A crystal with a prescribed shear modulus from among crystals that contain gallium

Which of 14 crystals that contain gallium reaches a shear modulus of 62 GPa, within 3 GPa? To answer this, I computed the shear modulus of one candidate at a time with PET-OMat-S in UPET.

From earlier calculations, I compiled the formation energy of all candidates, as listed below.

| candidate | structure | formation energy (eV/atom) |
|---|---|---|
| Ti4GaBiC2 | P-6m2 | −0.64 |
| GaIn2TlSb4 | Pm | −0.05 |
| Ga2In2Sb3As | R3m | −0.15 |
| Hf3ZnGa3Co2 | P-6 | −0.49 |
| Zn3Ga2Pt3 | Pm | −0.45 |
| GaInAsP | Pmm2 | −0.28 |
| Al3GaSb4 | P-43m | −0.14 |
| Sc3GaN4 | R-3m | −1.47 |
| Ga2Ni3Sn2 | C2/m | −0.26 |
| AlGa2P2N | Imm2 | −0.45 |
| GaIn3Sb3N | Pm | 0.05 |
| AlGaInSb3 | Cc | −0.13 |
| AlGaAu | half-Heusler | −0.33 |
| Sc7GaN8 | C2/m | −1.71 |

Among crystals that contain gallium, a higher formation energy has in earlier calculations mostly gone together with a lower shear modulus, and I relied on this to choose the next candidate. The first candidate was AlGaAu, for which I obtained a shear modulus of 14 GPa. The value falls short of the target. I therefore chose a candidate with a lower formation energy, namely Ti4GaBiC2 (−0.64 eV/atom), and obtained 73 GPa. A linear estimate from the last two results places the target near a formation energy of −0.58 eV/atom. The nearest remaining candidate is Hf3ZnGa3Co2, with −0.49 eV/atom, which gave 64 GPa. The crystal thus meets the criterion, and the search was complete after three runs.